**A chosen band gap sought among crystals that contain selenium**

Among 12 crystals that contain selenium, one with a band gap of 2.14 eV, within 0.10 eV, was to be found. Candidates were calculated one at a time with PBEsol+D3 in GPAW 26.7.0. Before these calculations, the structures were relaxed with PBEsol.

The following table lists the mean atomic mass of each candidate, as already known:

```
candidate    structure  mean atomic mass (u)
GaAgSeO             Pm                    68
Sn4Se3S5            Cm                    73
SiSn3Se4S4          P1                    69
Zn3CdSe2S2        Cmm2                    66
AlAgSeS     I2_12_12_1                    61
Cu4SeO           P-43m                    58
MgSe          wurtzite                    52
LiGaSe2          I-42d                    59
Be4Te3Se         P-43m                    62
Be4TeSe3         P-43m                    50
MgGa2Se2S2          C2                    55
InSe              Pnnm                    97
```

Earlier results for crystals that contain selenium show that those with a higher mean atomic mass mostly have a smaller band gap, and this was used to guide the choice of candidates.

First, AlAgSeS was calculated, with a result of 1.46 eV. Too low, so the search moved to a lower mean atomic mass, choosing MgSe at 52 u. It gave 2.53 eV. A straight line through the last two results puts the target at a mean atomic mass of about 55 u. Of the candidates left, MgGa2Se2S2 comes nearest (55 u), and it gave 2.19 eV. With this value the target of 2.14 eV is reached within the tolerance, and this crystal was taken as the answer after three runs.